Among 9 crystals of space group Fm-3m, which one has a density of 7.77 g/cm³, within 0.20 g/cm³? We calculate the density one candidate at a time with OFR2 in VASP 6.6.1.

Here is the mean atomic mass for each candidate, known before we start:

| candidate | mean atomic mass (u) |
|---|---|
| Sr2TaAlO6 | 47.92 |
| AlRh7 | 93.42 |
| In3Au | 135.36 |
| Ba2ZrTiO6 | 50.97 |
| Ba2TiSnO6 | 53.72 |
| AlPt7 | 174.07 |
| Ba2TaAlO6 | 57.86 |
| SrYPb6 | 177.47 |
| Co7Pt | 75.95 |

So, going by earlier results for crystals of space group Fm-3m, a higher mean atomic mass mostly means a higher density, and that is how the candidate is chosen.

We start with Ba2TiSnO6, and its density comes out as 6.71 g/cm³.

The value is too low. The next choice is therefore Co7Pt, which has a higher mean atomic mass of 75.95 u, and its result is 11.35 g/cm³.

Following a straight line through the last two results lands at a mean atomic mass near 58.80 u. Ba2TaAlO6, at 57.86 u, is the nearest remaining match, and it gives 7.66 g/cm³.

That settles it: this crystal is the one we were looking for.